The question is which of 9 crystals that contain calcium has a Young's modulus of 70.5 GPa, within 8.0 GPa. I calculated the Young's modulus for one candidate at a time, with PBEsol in the unnamed plane-wave code.

Earlier calculations give the volume per atom of each candidate. Here they are:

```
candidate	structure	volume per atom (Å³)
Ca3VS4	Pm-3m	20.429
Ca2TiFeO6	P4/mmm	10.813
CaB6	Pm-3m	10.043
Ca2SnO4	P2_1/c	15.070
CaZrAl2O6	P4/mmm	9.703
SrCa	Pmma	46.261
CaSn3Se4	Pm-3m	26.176
Ca2Nb2O7	C2/m	15.809
SrCa2O3	Immm	15.506
```

Among crystals that contain calcium, a larger volume per atom mostly goes with a lower Young's modulus. That is what earlier results show. It guided my choice here.

1. The first candidate is CaZrAl2O6. Its Young's modulus comes out as 344.0 GPa.
2. The value is too high. Next came SrCa, with a larger volume per atom of 46.261 Å³. That gives 21.2 GPa.
3. Too low, so I picked CaSn3Se4, whose volume per atom is smaller at 26.176 Å³. Its result is 75.3 GPa.

That matches the target of 70.5 GPa. The search ends with this crystal, after three runs.